# Identifying a crystal with a prescribed work function among films with (100) faces

Which of 11 films with (100) faces has a work function of 3.76 eV, within a tolerance of 0.07 eV? To answer this, the work function of individual candidates is calculated in turn with PBE in GPAW.

The following table lists the mean nearest-neighbour distance of the candidates, taken from earlier calculations.

| candidate | crystal structure | film | mean nearest-neighbour distance (Å) |
|---|---|---|---|
| AgTe2Se(100) | I4/mmm | 5.8 Å | 2.73 |
| TiSi2(100) | Cmcm | 8.9 Å | 2.49 |
| KMnP(100) | P4/nmm | 5.7 Å | 2.59 |
| LaYAlGe2Sn(100) | – | 10 Å, La at the surface | 2.90 |
| AuRhPb4(100) | I422 | 14.2 Å | 2.89 |
| VReSi4(100) | C2/m | 7.7 Å | 2.53 |
| RuAs2(100) | Pnnm | 5.5 Å | 2.38 |
| WGe2(100) | I4/mmm | 8.4 Å | 2.65 |
| Zr3Si2(100) | P4/mbm | 7.1 Å | 2.63 |
| TaAl3(100) | I4/mmm | 3.9 Å | 2.68 |
| WMoC2(100) | Imm2 | 8.8 Å | 2.13 |

Among films with (100) faces, a larger mean nearest-neighbour distance has generally been found to accompany a smaller work function in earlier results. The selection of candidates is guided accordingly.

Starting with RuAs2(100), the calculated work function is 4.73 eV. The result is above the target, which points to a crystal with a larger mean nearest-neighbour distance. For WGe2(100), with a mean nearest-neighbour distance of 2.65 Å, the value obtained is 4.68 eV. Since the result exceeds the target, the next candidate is chosen with a larger mean nearest-neighbour distance. This is LaYAlGe2Sn(100), with a mean nearest-neighbour distance of 2.90 Å, and its calculation yields 2.49 eV. Linear estimation from the two latest results indicates a mean nearest-neighbour distance of about 2.76 Å. Of those remaining, AgTe2Se(100) (2.73 Å) is the nearest, and it gives 4.14 eV. This value is too high, so a crystal with a larger mean nearest-neighbour distance is considered next: AuRhPb4(100), whose mean nearest-neighbour distance is 2.89 Å. It gives 3.73 eV. With this result, the crystal sought has been found, the target of 3.76 eV having been met after five runs.